### Crystals that contain tungsten screened for a target formation energy

Calculations with PBE+D3(BJ) in the unnamed plane-wave code are used to identify which of 11 crystals that contain tungsten has a formation energy of -0.313 eV/atom, to within 0.020 eV/atom. They are done one candidate at a time.

The mean atomic mass is already known for each candidate and is listed below.

```json
[
  {"candidate": "TiWTe2S2", "structure": "P3m1", "mean atomic mass (u)": 92},
  {"candidate": "TaWS4", "structure": "P-3m1", "mean atomic mass (u)": 82},
  {"candidate": "WTeS", "structure": "P1", "mean atomic mass (u)": 114},
  {"candidate": "VWTe2S2", "structure": "P3m1", "mean atomic mass (u)": 92},
  {"candidate": "NbW3Te3S5", "structure": "Cm", "mean atomic mass (u)": 99},
  {"candidate": "W3MoTe4Se4", "structure": "Pm", "mean atomic mass (u)": 123},
  {"candidate": "W2Se3S", "structure": "P3m1", "mean atomic mass (u)": 106},
  {"candidate": "NbWTe2S2", "structure": "P3m1", "mean atomic mass (u)": 99},
  {"candidate": "WTeS", "structure": "R3m", "mean atomic mass (u)": 114},
  {"candidate": "W2Se3S", "structure": "Cm", "mean atomic mass (u)": 106},
  {"candidate": "WSnTe2S2", "structure": "Cm", "mean atomic mass (u)": 104}
]
```

The choice is guided by earlier results for crystals that contain tungsten, which show that those with a higher mean atomic mass mostly have a higher formation energy.

1. The search opens with WTeS (P1). Its formation energy is -0.480 eV/atom.
2. Too low. We move to a higher mean atomic mass and take W3MoTe4Se4, whose mean atomic mass is 123 u. The result is -0.312 eV/atom.

The result falls within the tolerance, and the search among the crystals stops here after two runs.